The question here is at which biaxial strain in the (001) plane the maximum zone-centre phonon frequency without LO shift of LaCuSeO (P4/nmm) reaches 456 cm⁻¹, within 1 cm⁻¹. Calculations with PBEsol in VASP are used to answer it. Calculations can be run only at the following settings: -2.4, -1.6, -0.8 and 0 %.

The first run, at -0.8 %, gives 447 cm⁻¹.

The value is below the target. With only one run it is not yet clear which direction raises it, so the next run is at -2.4 %, which gives 466 cm⁻¹.

Drawing a straight line through the last two results gives about -1.56 % for the target. The closest setting that can be run is -1.6 %. It gives 456 cm⁻¹.

With this result inside the tolerance, the search for 456 cm⁻¹ is complete after three runs.